For AlBAs2 (R3m) we are looking for the strain along [0001] under uniaxial stress that gives a maximum zone-centre phonon frequency without LO shift of 636 cm⁻¹, with a tolerance of 2 cm⁻¹. The calculations use PET-OMAD-S in UPET 0.3.1. Keep in mind that runs are possible only at -1.5, 0, +1.5 and +3 %, and at no other setting.

Starting at 0 %, we get 624 cm⁻¹.

The value is below the target, and one point doesn't show us the direction. A second run at -1.5 % gives 636 cm⁻¹. This result is close enough to the target of 636 cm⁻¹, which ends the search.